Finding a crystal with a given shear modulus among crystals that contain phosphorus

Here is the question. Which of these 9 crystals that contain phosphorus has a shear modulus of 43.75 GPa, within 1.00 GPa? We calculate the shear modulus one candidate at a time, with PBE in the unnamed code. First, the known values. Earlier calculations give each candidate's volume per atom, as listed here.

| candidate | structure | volume per atom (Å³) |
|---|---|---|
| AlIn3As2P2 | R3m | 26.42 |
| AlGaIn2P4 | Cm | 23.48 |
| InP | zinc blende | 26.45 |
| Ga3As2P | I-4m2 | 22.71 |
| Al2B2AsPN2 | P3m1 | 12.11 |
| In2PO5 | P-1 | 13.13 |
| BaPI | Cc | 36.78 |
| YP | rock salt | 22.79 |
| Ga5InP6 | Cm | 21.76 |

Earlier results give us a hint for crystals that contain phosphorus. Those with a larger volume per atom mostly have a lower shear modulus. We let this guide the choice. First up is BaPI, which gives 9.08 GPa. The result is too low, so the next volume per atom should be smaller. InP has 26.45 Å³. It gives 31.26 GPa. Draw a straight line through the last two results. It puts the target at a volume per atom of about 20.63 Å³. Of the crystals left, Ga5InP6 comes nearest, at 21.76 Å³. It gives 46.33 GPa. The last two results define a straight line. That line reaches the target near a volume per atom of 22.56 Å³. So we take Ga3As2P, at 22.71 Å³, and get 44.02 GPa. This meets 43.75 GPa within the tolerance. So the search has found its crystal.